Calculations with EV93 in VASP 6.6.1 were used to determine the share of O replaced by Br for which Al2O3 (R-3c) reaches a maximum gap near the Fermi level of 3.854 eV, within 0.600 eV. All structures were relaxed with r2SCAN before these calculations. The available runs are restricted to 0, 2.38, 4.17 and 16.67 %, and intermediate settings were not computed.

We started at 0 %, which gives 6.635 eV. With the first run at an extreme setting giving too high a value, there was only one way to go, and 2.38 % was run next, giving 5.958 eV. A straight line through the last two runs reaches the target at about 9.8 %. The nearest available setting is 4.17 %, which gives 5.502 eV. The last two runs, joined by a straight line, suggest roughly 10.6 %, and the nearest setting we could use, 16.67 %, yields 2.639 eV. The neighbouring settings 4.17 % and 16.67 % bracket the target of 3.854 eV, but both results fall outside the tolerance, and the search stops without a match. The nearest result is 2.639 eV at 16.67 %. Joining the two results by a straight line gives about 11.4 % for the target.

For reference, the runs just described are summarised below in the order in which they were performed.

```
share replaced (%)  max. gap near the Fermi level (eV)
0                                                6.635
2.38                                             5.958
4.17                                             5.502
16.67                                            2.639
```